To find the biaxial strain in the (110) plane that brings the minimum direct gap of RbBr (rock salt) to 3.93 eV within 0.01 eV, runs with PBEsol in FLEUR MaX-R8.1 are made at several settings. Before these calculations, the structures were relaxed with another method, PBE. Runs could be performed at -1.5, 0, +1.5 and +3 % and at no other settings.

At 0 %, the first run yields 4.06 eV.

The value exceeds the target, and with only one run the direction is unknown. A second run at −1.5 % gives 4.08 eV.

On the opposite side, at +3 %, the value becomes 3.93 eV, the previous step having gone the wrong way.

The result falls within the tolerance, which concluded the search.